Screening crystals of space group C2/m for a prescribed formation energy

A crystal with a formation energy of -1.839 eV/atom, within 0.060 eV/atom, is sought among 8 crystals of space group C2/m. One candidate at a time is calculated with SevenNet-0 in SevenNet 0.13.0.

The mean nearest-neighbour distance of each candidate is known from earlier calculations. The values are listed below.

| candidate | mean nearest-neighbour distance (Å) |
|---|---|
| Hf2Te2SeS | 2.7016 |
| Rh3Te4 | 2.6764 |
| Ge4Te2SeS | 2.8384 |
| Ba2Na4SrCaBi4 | 3.2561 |
| Li5ReO6 | 1.9763 |
| AlGaTe3 | 2.7081 |
| Hf5As5O2 | 2.3849 |
| ZrHfSi4 | 2.5698 |

Earlier results for crystals of space group C2/m show that those with a larger mean nearest-neighbour distance mostly have a higher formation energy. This guides the choice among the candidates.

Candidate 1 is Ge4Te2SeS. Its formation energy is -0.130 eV/atom.

Too high a result calls for a smaller mean nearest-neighbour distance. The candidate Li5ReO6, at 1.9763 Å, gives -1.984 eV/atom.

The result is below the target. A larger mean nearest-neighbour distance is chosen next: Hf5As5O2, with 2.3849 Å, which gives -1.400 eV/atom.

By the search rule and the results so far, the wanted crystal should have a mean nearest-neighbour distance from 1.9763 Å to 2.3849 Å. Among the untried candidates, none has a mean nearest-neighbour distance in this range. The search therefore ends here. The closest result is -1.984 eV/atom, obtained for Li5ReO6.